**A crystal with a set ionisation energy among films with (10-10) faces that contain oxygen**

The task is to find a crystal with an ionisation energy of 5.73 eV, within 0.07 eV, among 11 films with (10-10) faces that contain oxygen. Calculations run one by one with r2SCAN in VASP.

Known mean nearest-neighbour distances from earlier calculations, listed by candidate:

| candidate | crystal structure | film | mean nearest-neighbour distance (Å) |
|---|---|---|---|
| YAuO2(10-10) | P6_3/mmc | 15.3 Å | 2.0722 |
| ScAl2GaO6(10-10) | P-3m1 | 5.4 Å | 1.8493 |
| HfGeO4(10-10) | P6_3mc | 5.2 Å | 1.7667 |
| GaSiO3(10-10) | P-31m | 8.1 Å | 1.7321 |
| AlInO3(10-10) | P6_3/mmc | 11.4 Å | 1.9089 |
| ZnO(10-10) | wurtzite | 5.6 Å | 1.8770 |
| LiGaPb2O6(10-10) | P-31m | 9.3 Å | 1.9340 |
| MgZnO2(10-10) | R-3m | 5.2 Å | 1.9152 |
| SiO2(10-10) | R32 | 4.6 Å | 1.6017 |
| KAlMo2O8(10-10) | P-3m1 | 4.9 Å | 1.8005 |
| MgO(10-10) | wurtzite | 11.4 Å | 1.9273 |

Among films with (10-10) faces that contain oxygen, a larger mean nearest-neighbour distance mostly goes with a lower ionisation energy. This is known from earlier results. The search uses it to pick candidates. Starting candidate: HfGeO4(10-10), with 5.88 eV. The value is too high, so the search moves to a larger mean nearest-neighbour distance. KAlMo2O8(10-10) has 1.8005 Å, and its result is 6.49 eV. Unexpected: KAlMo2O8(10-10) ends up further from the target. The mean nearest-neighbour distance is not the whole story. The search continues. Since the result is above the target, the next candidate should have a larger mean nearest-neighbour distance. We pick AlInO3(10-10) (1.9089 Å), which gives 5.71 eV. The target was 5.73 eV. This crystal meets it. No further candidates are needed.